Which of 10 crystals of three elements has a band gap of 2.81 eV, within 0.10 eV? Candidates are calculated one at a time with r2SCAN in GPAW 26.7.0.

Known formation energies of the candidates, taken from earlier calculations:

| candidate | structure | formation energy (eV/atom) |
|---|---|---|
| ZnTeO4 | P2/c | −1.31 |
| HfMo3N4 | P2/m | −0.75 |
| HgCdSe2 | P-4m2 | −0.52 |
| TiNbCo4 | P4_122 | −0.16 |
| Ba2NiF6 | I4/mmm | −3.52 |
| CdGeP2 | I-42d | −0.17 |
| CaTiO3 | R3m | −3.37 |
| YNbO4 | Cmmm | −3.31 |
| K4CdSb2 | R-3m | −0.56 |
| In2Au9Sn | P-3m1 | −0.08 |

Previous data on crystals of three elements link a higher formation energy to a smaller band gap in most cases, and that steers which candidate comes next.

1. For ZnTeO4, the first candidate, the calculated band gap is 1.47 eV.
2. Below target, so the next pick is YNbO4, whose formation energy, −3.31 eV/atom, is lower. Result: 2.74 eV.

That matches the target within tolerance, and the search ends with this crystal.